Among 10 films that contain arsenic, we look for one with an electron affinity within 0.1 eV of 4.3 eV. Calculations with PBEsol in GPAW 26.7.0 are run for one candidate at a time.

From earlier calculations we know the band gap of each candidate. These values are collected below.

| candidate | crystal structure | film | band gap (eV) |
|---|---|---|---|
| GaAlAs2(110) | I-42d | 18.0 Å | 0.82 |
| GaInAsN(11-20) | P3m1 | 3.8 Å | 1.95 |
| AlGa2BAs4(11-20) | P3m1 | 3.8 Å | 1.36 |
| Si2As2O(010) | Cmc2_1 | 12.6 Å | 0.50 |
| GaInAs2(11-20) | P3m1 | 10.3 Å | 0.95 |
| AlGaSbAs(11-20) | P3m1 | 6.2 Å | 0.39 |
| Mg5Si5As8P2(11-20) | – | 10 Å, P at the surface | 0.46 |
| NaBeAs(11-20) | P6_3/mmc | 7.6 Å | 1.59 |
| Al2Ga3Sb4As(010) | Cm | 4.3 Å | 1.25 |
| Al4SbAs2P(010) | Cm | 6.1 Å | 0.15 |

Earlier results for films that contain arsenic show that those with a larger band gap mostly have a smaller electron affinity. This guides the choice.

The search starts with AlGa2BAs4(11-20), which gives 4.0 eV.

Since the value is too low, we choose GaInAs2(11-20), whose band gap is smaller, at 0.95 eV. Its result is 4.1 eV.

Too low. A smaller band gap should help, so the next candidate is GaAlAs2(110), with a band gap of 0.82 eV. It gives 4.3 eV.

The search is therefore complete after three runs, and this crystal is the answer.